We want to find the strain along [010] under uniaxial stress at which the density of WSiGe (Cm) comes to 11.097 g/cm³, to within 0.010 g/cm³, and use LDA calculations in GPAW 26.7.0 for this purpose. It is worth keeping in mind that the runs are limited to a fixed set of settings, namely 0, +1, +2 and +3 %.

A first calculation at 0 % yields 11.339 g/cm³.
Our current result is too high. We know from physics that stretching a crystal usually lowers its density. This points to +2 % as the next setting, and the calculation gives 11.182 g/cm³.
A straight line through the last two runs reaches the target at about +3.1 %. The nearest setting available is +3 %, which gives 11.101 g/cm³.
This is within the tolerance of the target, so the search ends here.